Crystals that contain antimony: search for a given Young's modulus

The question was which of 9 crystals that contain antimony has a Young's modulus of 20.3 GPa, within 2.0 GPa. We calculated the Young's modulus for one candidate at a time with PET-OMat-S+D3(BJ) in UPET.

The mean nearest-neighbour distance of each candidate was already known from earlier calculations and is listed below.

```
candidate      structure  mean nearest-neighbour distance (Å)
Bi4Sb4TeSe5S6         Pm                                 2.79
InSb3Te4Se2           Cm                                 2.93
Bi2Sb4Te7Se2        C2/m                                 3.00
Ga4In3Sb7            R3m                                 2.69
Sb4Te5S               Pm                                 2.90
TaNbSb2               C2                                 2.77
Cs5Sr2Bi2Sb         I4mm                                 3.74
Al2Ga2InSb5          R3m                                 2.67
Cs5Sr2BiSb2         I4mm                                 3.72
```

We used a trend from earlier results for crystals that contain antimony: those with a larger mean nearest-neighbour distance mostly have a lower Young's modulus.

1. For Bi4Sb4TeSe5S6, the first candidate, the result was 43.5 GPa.
2. This was too high, so a crystal with a larger mean nearest-neighbour distance came next: Bi2Sb4Te7Se2, whose mean nearest-neighbour distance is 3.00 Å. It gave 42.7 GPa.
3. Since the result was too high, we chose Cs5Sr2BiSb2, with a larger mean nearest-neighbour distance (3.72 Å). Its result was 21.2 GPa.

That matched the target of 20.3 GPa, and no further crystals were checked.